Search for a target elastic constant C11 among crystals of three elements

Which of 8 crystals of three elements has an elastic constant C11 of 138.54 GPa, within 5.00 GPa? The elastic constant C11 is calculated for one candidate at a time with PBEsol+U in the unnamed plane-wave code. From earlier calculations, the candidates have the following mean nearest-neighbour distances.

\begin{tabular}{lr}
\hline
candidate & mean nearest-neighbour distance (Å) \\
\hline
ScAgO2 (R-3m) & 2.065 \\
ScAuO2 (R-3m) & 2.048 \\
Zn2TeSe (P3m1) & 2.495 \\
SrCeO3 (P3m1) & 2.282 \\
LiCuS (half-Heusler) & 2.389 \\
MgZnSe2 (P3m1) & 2.477 \\
SnSiO4 (F-43m) & 1.663 \\
CuScO2 (R-3m) & 1.906 \\
\hline
\end{tabular}

Candidates are selected according to a trend among crystals of three elements: earlier results show that a larger mean nearest-neighbour distance mostly goes with a lower elastic constant C11.

Calculation begins with ScAgO2, whose elastic constant C11 is 211.86 GPa. Too high, so the search turns to a larger mean nearest-neighbour distance, choosing MgZnSe2 (2.477 Å), which gives 81.58 GPa. A straight line through the last two results puts the target at a mean nearest-neighbour distance of about 2.297 Å. Of those left, SrCeO3 comes nearest (2.282 Å) and gives 197.65 GPa. The last two results, joined by a straight line, point to a mean nearest-neighbour distance near 2.381 Å. Among those left, LiCuS at 2.389 Å is closest, and it gives 120.62 GPa. The results so far and the search rule place the sought crystal at a mean nearest-neighbour distance between 2.282 Å and 2.389 Å, but none of the remaining candidates falls in this range. The closest result, 120.62 GPa, was obtained for LiCuS.